### Tuning the density of Nb2CN (Amm2) by share of C replaced by Si

At which share of C replaced by Si does the density of Nb2CN (Amm2) come to 7.671 g/cm³, within 0.070 g/cm³? Calculations with PET-MAD-S 1.6 in UPET are used to answer this. Only the following settings can be computed: 0, 33.3, 66.7 and 100 %.

The first run, at 33.3 %, gives 7.444 g/cm³. This is below the target, and one run does not show which direction raises it, so a second run is made at 100 %. It gives 6.937 g/cm³. The last two runs define a straight line that meets the target at about 3 %. Running at the nearest available setting, 0 %, gives 7.817 g/cm³. The target of 7.671 g/cm³ lies between the results for the neighbouring settings 0 % and 33.3 %. Neither result is within the tolerance, so the search ends without a match. The closest is 0 % at 7.817 g/cm³, and linear interpolation places the target near 13 %.